Which of 16 crystals that contain arsenic has a density of 5.27 g/cm³, within 0.10 g/cm³? The density is determined for one candidate at a time with MACE using MACE-MPA-0.

Listed below is the known mean atomic mass of each candidate crystal.

| candidate | structure | mean atomic mass (u) |
|---|---|---|
| Al2Ga2Sb3As | Pm | 79 |
| AlGaBAs3 | C222_1 | 55 |
| AlGa2SbAs2 | Imm2 | 73 |
| Ta3NbV2AsP5 | Cm | 81 |
| Al3Ga2InAs6 | P1 | 65 |
| Ga5As2P3 | R3m | 59 |
| Hg2AsI | R3m | 151 |
| Ga2In5As7 | R3m | 88 |
| Al3InSbAs3 | Cm | 68 |
| SrAsNO2 | P4/mmm | 42 |
| In4AsP3 | Amm2 | 78 |
| Ga3In2As3N2 | Imm2 | 69 |
| VAlAs2Br2 | I-4m2 | 65 |
| AlGa6InAs8 | Pm | 72 |
| In3AsN2 | Imm2 | 75 |
| In4As3P | Pmm2 | 89 |

Earlier results for crystals that contain arsenic point to a common trend: where the mean atomic mass is higher, the density is mostly higher as well. This relation guided the choice of candidates.

Calculated first, In4AsP3 has a density of 4.76 g/cm³. Too low a result leads next to Ga2In5As7, whose mean atomic mass of 88 u is higher, and the calculation gives 5.22 g/cm³. The crystal thus satisfies the requirement, and the search concluded after two runs.